For HfO2 (P4_2/nmc), the strain along [100] under uniaxial stress is sought at which the maximum zone-centre phonon frequency without LO shift equals 661.8 cm⁻¹, with a tolerance of 0.4 cm⁻¹. The values are obtained from calculations with PBEsol in the unnamed plane-wave code. The set of permitted settings comprises -1.6, -0.8, 0, +0.8 and +1.6 % and nothing beyond these.

The search begins at −1.6 %, where the result is 673.4 cm⁻¹. A result above the target at the outermost setting leaves only one direction open for the search. The calculation proceeds to −0.8 %, which gives 668.3 cm⁻¹. A straight line fitted to the last two values meets the target at approximately +0.22 %. The run at 0 %, the setting closest to this estimate, returns 662.8 cm⁻¹. The last run approached the target but did not reach it. Continuing in the same direction, a calculation at +1.6 % returns 660.5 cm⁻¹. Drawing a straight line through the two most recent runs gives an estimate of about +0.70 %. Of the available settings, +0.8 % lies nearest, and the run there gives 661.7 cm⁻¹. The result is therefore close enough to the target of 661.8 cm⁻¹, and the search ends after five runs.